The aim here is to find the pressure at which the volume per atom of GaInN2 (R-3m) reaches 10.850 Å³, within 0.040 Å³. The calculations use MACE-MPA-0 in MACE 0.3.16. Calculations were possible only at 0, 4, 8 and 16 GPa.

At 0 GPa, the first calculation gives 11.302 Å³.
The value so far is too high. Since pressure lowers the volume per atom, the next setting should lie on the side that corrects this, so we try 4 GPa, which gives 11.074 Å³.
A straight line through the last two runs reaches the target at about 7.9 GPa. The nearest available setting is 8 GPa, which gives 10.874 Å³.
That is close enough to the target of 10.850 Å³, and the search stops after three runs.